This part records a search among 14 crystals of space group R-3 for a minimum direct gap of 4.82 eV, within 0.20 eV. Each candidate was calculated on its own with HSEsol in VASP. The structures used here had already been relaxed with PBEsol. The table below gives the known mean atomic mass of every candidate.

| candidate | mean atomic mass (u) |
|---|---|
| TiRuBi2O6 | 66 |
| La2ScAlO6 | 45 |
| C | 12 |
| AlGaO3 | 29 |
| Sc2O3 | 28 |
| MgTiO3 | 24 |
| BaTiB2O6 | 30 |
| ScGaO3 | 33 |
| CdTiO3 | 42 |
| MgSiO3 | 20 |
| Hf3GeO8 | 61 |
| CdSnO3 | 56 |
| GeSn3O8 | 46 |
| ScInO3 | 42 |

Earlier results show that, among crystals of space group R-3, a higher mean atomic mass mostly goes with a smaller minimum direct gap. This guided which candidate I tried next.

1. I calculated CdSnO3 first. The result was 2.70 eV.
2. The value lies below the target, so I went on to ScGaO3, whose mean atomic mass is lower (33 u). It gave 6.29 eV.
3. The result was above the target, so the next run was GeSn3O8, with its higher mean atomic mass of 46 u. It gave 2.51 eV.
4. Too low. I picked CdTiO3 next, with a lower mean atomic mass of 42 u, and obtained 4.72 eV.

With this result within the tolerance, the search is over after four runs, and this is the crystal I was after.